Question: which of 11 crystals that contain molybdenum has a formation energy of -2.08 eV/atom, within 0.03 eV/atom? The formation energy is calculated with rVV10 in the unnamed code, one candidate at a time.

The mean nearest-neighbour distance of each candidate is known from earlier calculations. The table lists them.

| candidate | structure | mean nearest-neighbour distance (Å) |
|---|---|---|
| Mo2Te3Se | P3m1 | 2.70 |
| MoSnSe2S2 | Cm | 2.50 |
| VMoI6 | P-31m | 2.79 |
| MoSn4S10 | P-3m1 | 2.59 |
| MoTeSe | P-6m2 | 2.67 |
| MoO3 | P2_1/m | 1.78 |
| NbReMo2S8 | P-6m2 | 2.45 |
| MoSeS | R3m | 2.48 |
| ReMo3S8 | Imm2 | 2.42 |
| W3MoTe4Se4 | Pm | 2.66 |
| PtMo3Te8 | Pmm2 | 2.77 |

For crystals that contain molybdenum, mean nearest-neighbour distance and formation energy mostly rise together: a larger mean nearest-neighbour distance, a higher formation energy. This guides which candidate comes next.

Run 1 is ReMo3S8. Its formation energy comes out as -0.82 eV/atom. Too high, so the search moves to a smaller mean nearest-neighbour distance. MoO3 has 1.78 Å and gives -2.09 eV/atom. That matches -2.08 eV/atom. Search done after two runs.